In this example we ask at which pressure the longitudinal speed of sound of Pb (fcc) reaches 2.658 km/s, within 0.010 km/s. We answer the question with calculations using PBEsol in VASP 6.6.1. Only the settings 0, 1, 2 and 4 GPa are available for the calculations.

Our starting point is 0 GPa, which gives 2.359 km/s. With the first run at an end of the range and its result too low, the remaining candidates lie on one side. 1 GPa is run next and gives 2.439 km/s. If we draw a straight line through the last two runs, it meets the target at roughly 3.7 GPa. We therefore take the nearest available setting, 4 GPa, and obtain 2.652 km/s. The value agrees with the target of 2.658 km/s within the tolerance, which concludes the search after three runs.